This memo reports a search for the biaxial strain in the (100) plane at which MoSbP (Cmc2_1) has a density of 7.978 g/cm³, to within 0.020 g/cm³. All runs use PBEsol in VASP. Only the following settings can be checked: -2.4, -1.6, -0.8 and 0 %.

Run 1 was made at 0 % and gave 7.868 g/cm³.

Current result: too low. It is known that stretching a crystal usually lowers its density. That points to -1.6 %, which gives 8.024 g/cm³.

From the last two points, a linear estimate places the target at about -1.13 %. The run at -0.8 %, the closest setting, returns 7.946 g/cm³.

Since the results for -1.6 % and -0.8 % enclose the target of 7.978 g/cm³ and both lie outside the tolerance, no available setting works. Of the two, -0.8 % is closer, giving 7.946 g/cm³. A straight line between them meets the target near -1.13 %.